The aim was to find the biaxial strain in the (0001) plane at which the minimum optical phonon frequency of W2MoN3 (P-6m2) reached 85.46 cm⁻¹, within 0.70 cm⁻¹. This was done with PBEsol calculations in the unnamed plane-wave code. Runs could be performed only at -2, -1, 0, +1 and +2 %.

Starting at −1 %, the first result was 88.92 cm⁻¹. The value lay above the target, but one run did not indicate the direction of change. A second run at −2 % gave 92.89 cm⁻¹.

Drawing a straight line through the last two results placed the target near −0.1 %. The closest setting available was 0 %, and it gave 85.38 cm⁻¹. The result lay within the tolerance of the target, so the search for 85.46 cm⁻¹ was complete after three runs.